Which of 8 crystals that contain lithium has a maximum zone-centre phonon frequency without LO shift of 440 cm⁻¹, to within 20 cm⁻¹? To answer this, candidates are calculated one after another with PBEsol, using VASP 6.6.1. The table below gives the known mean atomic mass for every candidate.

| candidate | mean atomic mass (u) |
|---|---|
| Li2AlIn (Heusler) | 38.92 |
| LiAl2Cu (Heusler) | 31.11 |
| LiAlGeO4 (I-4) | 24.36 |
| CsLiTaNbO6 (R3m) | 50.97 |
| LiTaO3 (Cmcm) | 47.18 |
| Li2Ag2BrCl3 (R3m) | 51.98 |
| LiCdBi (P4/nmm) | 109.44 |
| LiCuSb (P6_3mc) | 64.08 |

For crystals that contain lithium, a higher mean atomic mass has mostly been accompanied by a lower maximum zone-centre phonon frequency without LO shift in earlier results. This relation is used to direct the search.

The first candidate is Li2AlIn, whose maximum zone-centre phonon frequency without LO shift comes out as 352 cm⁻¹.

Because the result is too low, a candidate with a lower mean atomic mass followed, namely LiAl2Cu with 31.11 u. The calculated value is 430 cm⁻¹.

This identifies the crystal sought, and no further candidates need to be examined.